Which of 13 crystals that contain hafnium has a band gap of 1.981 eV, within 0.100 eV? The search answers this by calculating one candidate at a time with r2SCAN in VASP. The crystal structures had been relaxed with PBE+D3(BJ) before these calculations.

The candidates and their known mean atomic mass are listed below.

| candidate | mean atomic mass (u) |
|---|---|
| HfSiTe (P4/nmm) | 111.4 |
| HfTiF8 (P2) | 37.8 |
| Zr2Hf2Te3Se5 (Pm) | 109.8 |
| HfTiI8 (P2) | 124.2 |
| HfPtSe2S2 (P3m1) | 99.3 |
| ZrHfTeSeS2 (P3m1) | 90.1 |
| Hf2I3Br3 (Pm) | 122.2 |
| ZrHfTe3Se (P3m1) | 121.9 |
| HfPtSe4 (P2/m) | 114.9 |
| HfSeS (P-3m1) | 96.5 |
| HfTiBr8 (P2) | 86.6 |
| HfTiCl8 (P2) | 51.0 |
| ZrHfTe2S2 (Pm) | 98.2 |

The choice of candidates is guided by earlier results. For crystals that contain hafnium, those with a higher mean atomic mass mostly have a smaller band gap.

ZrHfTe2S2 is calculated first. It gives 0.000 eV.

The value is below the target. The next candidate should have a lower mean atomic mass. HfTiCl8 has 51.0 u, and it gives 2.656 eV.

The result is too high. So the search turns to a higher mean atomic mass. The choice is HfTiBr8, at 86.6 u. Its result is 1.991 eV.

This value is close enough to the target. No further crystal is checked.